Calculations with PET-OMAD-S in UPET are used to find which of 11 crystals of three elements has a Young's modulus of 405 GPa to within 10 GPa, treating one candidate at a time. The volume per atom of each candidate is known from earlier calculations and is listed below.

```
candidate  structure  volume per atom (Å³)
NbWSi4          C2/m                  13.9
Ca2PI           R-3m                  28.5
InBiTe          P3m1                  30.6
Sc3TiN4        Pm-3m                  10.6
MoSiO4          Cmmm                   9.3
YMo4N5        P4/mmm                  17.7
GaIr2Sn        P-6m2                  17.7
TiNbMo4         P2/m                  15.6
Al2CoOs       P4/mmm                  12.5
GaAlN2            Cm                  10.9
ZnCd4Te5         R3m                  33.0
```

Earlier results show a trend for crystals of three elements: those with a larger volume per atom mostly have a lower Young's modulus. Candidates are chosen with this in mind. The first calculation concerns Ca2PI. Its Young's modulus comes out at 52 GPa. Since the value falls short of the target, the next candidate should have a smaller volume per atom. The calculation for MoSiO4, whose volume per atom is 9.3 Å³, gives 400 GPa. This crystal is therefore the one sought, and the search ends here.